The target is a formation energy of -1.50 eV/atom, within 0.06 eV/atom, among 9 crystals of space group P3. Each candidate's formation energy is calculated in turn with PBE+U in VASP 6.6.1.

Previous calculations provide the volume per atom for all candidates, as follows:

| candidate | volume per atom (Å³) |
|---|---|
| Gd6MgSi2S14 | 21.52 |
| Y3Fe5GeO14 | 12.61 |
| Fe4GeO7 | 11.29 |
| DyYMn2O6 | 12.88 |
| Tl14Fe2O9 | 23.62 |
| Na11Mn2Ag3O9 | 15.00 |
| Sm3Cr5GeO14 | 12.89 |
| Na13LiMn2O9 | 14.50 |
| Gd6CdSi2Te14 | 31.00 |

The choice of candidates rests on earlier results for crystals of space group P3: those with a larger volume per atom mostly have a higher formation energy.

Sm3Cr5GeO14 comes first. The calculation gives -2.68 eV/atom. That is too low, so the next candidate has a larger volume per atom: Tl14Fe2O9, at 23.62 Å³. It gives -0.83 eV/atom. The linear estimate from the last two results is a volume per atom of about 19.73 Å³. The closest remaining candidate is Gd6MgSi2S14, at 21.52 Å³, giving -1.96 eV/atom. The search is finished without a match. Going by the results so far and the rule that guided the search, the volume per atom of the wanted crystal should lie between 21.52 Å³ and 23.62 Å³, and none of the untried candidates lies in that range. The closest result was that of Gd6MgSi2S14, at -1.96 eV/atom. This took three runs in total.